### Finding a target work function among films with (10-10) faces

This search covers 13 films with (10-10) faces. The target is a work function of 3.646 eV, within 0.080 eV. We run PBEsol in VASP for one candidate at a time. We already know the mean nearest-neighbour distance of every candidate from earlier calculations:

```
candidate      crystal structure                    film  mean nearest-neighbour distance (Å)
MgAl(10-10)                 R-3m                  10.5 Å                               2.8383
TiWN2(10-10)               P-3m1                   7.3 Å                               2.0713
ZrAl2(10-10)            P6_3/mmc                  13.7 Å                               2.7385
Mg(10-10)                    hcp                  16.5 Å                               3.1234
Pd(10-10)                    hcp                  14.1 Å                               2.6880
NiPd(10-10)                 R-3m                   3.8 Å                               2.4523
LiC6(10-10)               P6/mmm                  11.2 Å                               1.5109
FeNi(10-10)                 R-3m                   3.6 Å                               2.3789
InNi(10-10)                    –  8 Å, In at the surface                               2.5603
Ag(10-10)                    hcp                   7.4 Å                               2.8110
NiTe2(10-10)           CdI2 type                  16.6 Å                               2.5187
Hf(10-10)                    hcp                  16.4 Å                               3.0590
InAgO2(10-10)               R-3m                   5.7 Å                               2.0286
```

Earlier results for films with (10-10) faces show a pattern. Those with a larger mean nearest-neighbour distance mostly have a smaller work function. This guides our choice.

The search begins with Ag(10-10), which gives 4.508 eV.

The result is too high. Next comes a crystal with a larger mean nearest-neighbour distance. We take Mg(10-10) (3.1234 Å) and get 3.675 eV.

For Mg(10-10) we get 3.675 eV. This is close enough to 3.646 eV, so we stop here.